To find a density of 7.424 g/cm³ within 0.100 g/cm³ among 12 crystals of three elements, we calculated the candidates one at a time with SevenNet-0 in SevenNet. For each candidate, the mean atomic mass is already available:

```
candidate,mean atomic mass (u)
SrCa6Si (P4/mmm),44.52
ScNbFe4 (F-43m),60.21
YGaN2 (P4/mmm),46.66
ZrMoP (P-62m),72.72
BaCu2O2 (I4_1/amd),59.28
TaSbO5 (I4mm),54.67
YFeO3 (R3c),38.55
Mg4CuSe5 (I4/mmm),55.56
Sc2Ge2O7 (C2/m),31.56
Al6Co2Ni (P-3m1),37.61
CdGeP2 (P-4m2),61.75
SrZrO3 (P4mm),45.37
```

Since earlier results for crystals of three elements show a higher mean atomic mass mostly going with a higher density, the search follows that pattern when choosing candidates.

The search begins with SrCa6Si, at 2.026 g/cm³. The result is below the target, so the next candidate should have a higher mean atomic mass. ZrMoP, with 72.72 u, comes out at 7.467 g/cm³. That matches the target of 7.424 g/cm³, so the search ends here.